**Screening carbon-doped crystals that contain nitrogen for a target maximum gap near the Fermi level**

Among 9 carbon-doped crystals that contain nitrogen, which one has a maximum gap near the Fermi level equal to 0.651 eV, to within 0.090 eV? We answer this by calculating the maximum gap near the Fermi level of candidates in turn, using PBEsol in the unnamed code.

Earlier calculations have provided the distance to the site's neighbours for every candidate. These are collected in the following table.

```
candidate    crystal structure                            defect  mean distance to neighbours (Å)
TiSi2Ge3N8                  Pm         C-doped, cell of 42 atoms                           1.9022
HfGe2N4                     Cc         C-doped, cell of 28 atoms                           1.9549
YScInN3                   I4mm         C-doped, cell of 30 atoms                           2.3490
MgZnSi2N4                   Pc         C-doped, cell of 32 atoms                           1.8148
BN                           –  C-doped, sheet, cell of 32 atoms                           1.5093
Si5PbN8                   R-3m         C-doped, cell of 28 atoms                           1.9396
Sc4InN5                   C2/m         C-doped, cell of 30 atoms                           2.2717
NaLiAsPN4                  I-4         C-doped, cell of 32 atoms                           1.8119
Ca3LiMgB3N6               R-3m         C-doped, cell of 28 atoms                           1.4248
```

We are guided by earlier results for carbon-doped crystals that contain nitrogen: within this group, a larger distance to the site's neighbours mostly goes with a smaller maximum gap near the Fermi level.

Starting with C-doped YScInN3, the calculation gives 0.331 eV. To bring the value up, we move to C-doped Sc4InN5, whose distance to the site's neighbours of 2.2717 Å is smaller. Its result is 0.416 eV. The straight line through the last pair of results reaches the target at a distance to the site's neighbours of about 2.0580 Å. We therefore take C-doped HfGe2N4, whose distance to the site's neighbours is 1.9549 Å, and find 1.012 eV. After three runs, the position is as follows. The search rule and the values already obtained place the wanted distance to the site's neighbours between 1.9549 Å and 2.2717 Å, yet no remaining candidate lies within those limits. The nearest we came was C-doped Sc4InN5, with 0.416 eV.